At what biaxial strain in the (001) plane does the minimum direct gap of MgF2 (rutile) reach 7.95 eV, within 0.01 eV? Calculations with r2SCAN in GPAW are used to answer this. Before these calculations, all structures had been relaxed with PBE. Calculations are available only at -2, -1, 0, +1 and +2 %.

The first run, at 0 %, gives 7.80 eV.

This is too low, and one run does not show in which direction to go, so a second run is made at -2 %. It gives 7.94 eV. This meets the target of 7.95 eV within the tolerance, and no further runs are needed.